# A search of crystals of space group Cm that contain sulfur for a chosen Young's modulus

Calculations with PET-OMat-S+D3(BJ) in UPET 0.3.1 are used, one candidate at a time, to find which of 8 crystals of space group Cm that contain sulfur reaches a Young's modulus of 43.7 GPa, allowing 0.6 GPa.

The following table gives, for each candidate, the volume per atom obtained in earlier calculations.

```
candidate      volume per atom (Å³)
Ga2In4Se3S3                   24.42
WMoSe3S                       19.31
Al3Ga2InSe4S2                 24.32
In6TeSe3S2                    29.39
Ga3Se2S                       23.55
In3Se2S                       28.28
Ga2Sb2Te3S3                   27.23
Al3Se2S                       23.55
```

The choice is guided by earlier results for crystals of space group Cm that contain sulfur, in which the Young's modulus mostly falls as the volume per atom rises.

Starting with Ga2Sb2Te3S3, the calculation gives 33.2 GPa.

That is too low, so a crystal with a smaller volume per atom is chosen next: Al3Ga2InSe4S2, whose volume per atom is 24.32 Å³. It gives 43.3 GPa.

The result lies within the allowed deviation from the target, and this crystal ends the search.